This search concerns SrHfO3 (R-3): which biaxial strain in the (0001) plane gives a volume per atom of 14.788 Å³, within 0.030 Å³? Each run is a PBEsol calculation in VASP 6.6.1. The settings available for the runs are -1, 0, +1 and +2 %, and no others.

The search opens with a run at 0 %, which gives 14.530 Å³. The current value is too low. From physics, stretching a crystal usually gives it more volume. That points us to +2 %, and the run gives 14.853 Å³.

With 0 % and +2 % on either side of the target, we try +1 % in between and get 14.690 Å³. No setting meets the tolerance. The target 14.788 Å³ falls between +1 % and +2 %, two neighbouring settings, and the closer of the two is +2 % at 14.853 Å³. Interpolating linearly between them gives about +1.6 %.